I looked for the pressure at which La2LuAl3O9 (Cmmm) has a lattice parameter b of 15.826 Å, within 0.007 Å. The runs used r2SCAN in VASP 6.6.1. The calculations can only be done at 0, 1.5, 3 and 6 GPa, so those are the values to pick from.

At 0 GPa, the result was 15.867 Å. So far the value is too high. Since pressure usually shortens the lattice parameters, the next setting should be 3 GPa. It gives 15.796 Å. A straight line through the two latest results hits the target near 1.7 GPa. The nearest setting is 1.5 GPa, and there the result was 15.830 Å. This lies within the tolerance of the target. The search took three runs.

All runs are in the table below, first to last.

```
pressure (GPa)	b (Å)
0	15.867
3	15.796
1.5	15.830
```